Search over shear strain between [11-20] and [0001] for a chosen minimum direct gap of CdS (wurtzite)

Target: a minimum direct gap of 1.05 eV for CdS (wurtzite), within 0.01 eV. Setting varied: shear strain between [11-20] and [0001]. Each run is calculated with PBE+D3(BJ) in CP2K. The set of permitted settings is limited to 0, +2.25, +4.5 and +6.75 %.

A first calculation at 0 % gives 1.11 eV. With the first run at an end of the range and its value too high, only one direction is left to explore. The workflow continues with +2.25 %: 1.09 eV.

The last two runs define a straight line that meets the target at about +6.8 %. The nearest possible setting, +6.75 %, yields 1.01 eV. A straight line through the last two runs reaches the target at about +4.5 %. The nearest available setting is +4.5 %, which gives 1.05 eV. The result matches the target 1.05 eV within the tolerance, so no further runs are needed.